The target is a transverse strain of 0.798 % for Zn2GaAgSe4 (I-42m), within 0.080 %, and the variable to adjust is the strain along [110] under uniaxial stress. Each run was a calculation with HSE06 in the unnamed code. In practice, runs were possible at the following settings and no others: -2.4, -1.2, +1.2 and +2.4 %.

The first run, at +1.2 %, gives -0.382 %. It is known that a crystal that is stretched in one direction usually shrinks across it. As the result up to this point was too low, this pointed towards -2.4 %, which gave 0.759 %. This is within the tolerance, so the search ended here.